## A wanted volume per atom among crystals that contain magnesium

The search covers 13 crystals that contain magnesium. Goal: a volume per atom of 25.947 Å³, within 0.700 Å³. Each candidate is run separately with PBEsol in the unnamed plane-wave code. Known in advance, the mean atomic mass of each candidate is listed below:

```
candidate              mean atomic mass (u)
Mg2CoNi4RhC2 (I4/mmm)                    47
LaMg2 (cubic Laves)                      63
MgZn3In6Cd6 (P1)                         99
Sr2MgB2Se6 (C2/m)                        63
MgPbAsP (I2_12_12_1)                     84
MgPbTeSe (R3m)                          110
MgZn3Si4N8 (P1)                          28
Mg6Se5S (R3)                             48
Mg2Cd2Se3S (Cm)                          68
La2MgTiO6 (R-3)                          45
Mg2Pd3O8 (P6_3mc)                        38
Mg2ZnSi2 (P2/c)                          34
Mg3BeTe4 (P-43m)                         74
```

For crystals that contain magnesium, a higher mean atomic mass has mostly come with a larger volume per atom in earlier results, and the choice uses this.

First up: Mg3BeTe4. Result: 30.219 Å³.

The last result is above the target, so the search moves to a lower mean atomic mass. LaMg2, with 63 u, gives 27.273 Å³.

Above target, so Mg6Se5S is chosen for its lower mean atomic mass of 48 u. It yields 25.508 Å³.

The search ends here, after three runs. This crystal is the one sought.